### Finding the right biaxial strain in the (100) plane for the strain normal to the plane of Nb3MoS8 (Cm)

In this part we want to find the biaxial strain in the (100) plane at which the strain normal to the plane of Nb3MoS8 (Cm) reaches 0.787 %, within 0.090 %. To answer this we ran calculations with PBE+D3(BJ) in GPAW. Only the settings -2.4, -1.2, +1.2 and +2.4 % were possible for the runs.

The run at -1.2 % comes out at 0.430 %. So far the value is too low. We know that a crystal that is stretched in a plane usually gets thinner across it, so the next step was -2.4 %, which gave 0.833 %.

We stopped here, since this result is within the tolerance. In total the search took two runs. To hit 0.787 % exactly, interpolation between the runs suggests a setting of about -2.26 %.